The task was to find which of 13 crystals of two elements has an effective hole mass of 0.39 mₑ, within 0.05 mₑ. The effective hole mass was calculated for one candidate at a time with rev-vdW-DF2 in VASP. Previously calculated minimum direct gaps of the candidates are listed below.

```
candidate,structure,minimum direct gap (eV)
TeCl2,rutile,0.7
B2S3,R-3c,1.2
B2Te3,R-3c,0.4
GaS,R-3m,1.4
SiP,Cmc2_1,1.3
B2Se3,R-3c,0.9
TeBr2,rutile,0.6
GeO,Cmc2_1,2.3
WTe2,R3m,1.1
P2S3,Pnma,0.9
Ge2O3,Cmcm,2.4
WSe2,P6_3/mmc,1.5
RuO4,P-43n,2.3
```

Previous results for crystals of two elements had shown that a larger minimum direct gap was mostly accompanied by a larger effective hole mass, and the next pick was based on this.

Run one was done for WSe2 and gave 0.90 mₑ. The value was above the target. WTe2 followed, with a smaller minimum direct gap of 1.1 eV, and yielded 1.33 mₑ. The rule of thumb failed for WTe2, whose result moved further from the target. The minimum direct gap was clearly not the only influence, and the search proceeded. With the result too high, the search moved to a smaller minimum direct gap: B2Te3 (0.4 eV), which gave 0.34 mₑ. The result met the target of 0.39 mₑ within the tolerance, so this was the crystal being sought.